The aim is to identify the biaxial strain in the (110) plane for which La3Al2FeO9 (P4/mmm) exhibits an in-plane stress of 3.95 GPa within 0.80 GPa. The calculations employ PBEsol as implemented in VASP. In the present work, only the settings -2, -1, +1 and +2 % were accessible to calculation.

An initial calculation at +2 % yields 7.85 GPa.

The current value is too high. As more stretching needs more tensile stress, the appropriate next setting is +1 %, for which the calculation returned 4.09 GPa.

The result agrees with the target of 3.95 GPa within the tolerance, which concludes the search.